# Search of crystals that contain phosphorus for a set value of minimum direct gap

The aim is to find which of 12 crystals that contain phosphorus has a minimum direct gap of 0.40 eV, to within 0.09 eV. The minimum direct gap is calculated with r2SCAN in VASP 6.6.1, one candidate at a time. Before these calculations, the crystal structures were relaxed with PBEsol.

For every candidate, the mean atomic mass is known in advance:

```
candidate           mean atomic mass (u)
Al2GaPN2 (Cm)                      30.45
In8As7P (I-42m)                    92.12
Sr3P2O8 (R-3m)                     34.83
Ga3Sb2P (I-4m2)                    80.61
Ga4SbAsP2 (Cm)                     67.19
Ga2AsP (P-4m2)                     61.34
AlGa4In2P7 (Imm2)                  53.74
Al3SbP2 (P3m1)                     44.11
GaIn2AsP2 (I-4m2)                  72.71
Al3Ga4As6P (I-4m2)                 60.02
Al4InP5 (R3m)                      37.76
Ga2InSb2P (I-4m2)                  88.13
```

Earlier results for crystals that contain phosphorus show that those with a higher mean atomic mass mostly have a smaller minimum direct gap. This trend, which holds for crystals that contain phosphorus, guides the choice of candidates.

1. The first candidate is Ga2InSb2P, with a minimum direct gap of 0.28 eV.
2. Too low, so the search moves to a lower mean atomic mass. GaIn2AsP2, at 72.71 u, yields 0.90 eV.
3. A linear estimate from the last two results places the target at a mean atomic mass of about 85.15 u. The nearest remaining candidate is Ga3Sb2P, at 80.61 u, which yields 0.47 eV.

Being within the tolerance, this crystal satisfies the search, and no further candidates are examined.